Screening films that contain oxygen for a target work function

The task is to identify, among 13 films that contain oxygen, a crystal whose work function equals 3.170 eV within 0.100 eV. Calculations are performed with PBE in the unnamed plane-wave code for one candidate at a time.

The table below gives, for each candidate, the mean nearest-neighbour distance obtained in earlier calculations.

\begin{tabular}{lrrr}
\hline
candidate & crystal structure & film & mean nearest-neighbour distance (Å) \\
\hline
RuWO4(100) & Cmmm & 10.2 Å & 1.93 \\
Sr2CuO3(001) & Immm & 12.7 Å & 2.15 \\
Na2CoRuO4(010) & C2/m & 7.6 Å & 2.04 \\
V2SeO3(100) & – & 9 Å, Se at the surface & 1.94 \\
Ti2O3(0001) & R-3c & 9.3 Å & 1.94 \\
IrMoO5(010) & Amm2 & 7.9 Å & 1.87 \\
VTeO(100) & Cmmm & 9.6 Å & 2.11 \\
Y2BiO2(100) & I4/mmm & 7.8 Å & 2.37 \\
CoCu2O3(100) & Pmmn & 5.7 Å & 1.79 \\
Ca4P2O(100) & I4/mmm & 6.8 Å & 2.52 \\
Sr4As2O(100) & I4/mmm & 7.3 Å & 2.75 \\
Na2CoSnO4(010) & C2/m & 7.9 Å & 2.07 \\
Ba6Ca4Pd5O15(100) & – & 10 Å, Ca at the surface & 2.19 \\
\hline
\end{tabular}

In earlier results for films that contain oxygen, those with a larger mean nearest-neighbour distance have mostly shown a smaller work function, and the selection of candidates relies on this. The search starts with V2SeO3(100), whose work function is calculated to be 5.198 eV. Since the result lies above the target, we turn to a crystal with a larger mean nearest-neighbour distance, namely Y2BiO2(100) at 2.37 Å. It gives 3.282 eV. Because the last result is too high, we move to Ca4P2O(100), whose mean nearest-neighbour distance of 2.52 Å is larger. The calculation yields 3.136 eV. The calculation for Ca4P2O(100) gives 3.136 eV, which is within the tolerance, so the search is complete after three runs.